The task is to find the share of In replaced by Ga at which LiInSe2 (R3m) has a mean nearest-neighbour distance of 2.5040 Å, to within 0.0050 Å. Each run uses MACE-MPA-0+D3(BJ) in MACE. Runs can only be done at 0, 25, 50 and 75 %. Nothing in between is available.

A first run at 50 % gives a value of 2.4301 Å. This is too low, and a single run does not show which way to go. A second run at 0 % gives 2.5026 Å. This meets the tolerance, which ends the search after two runs.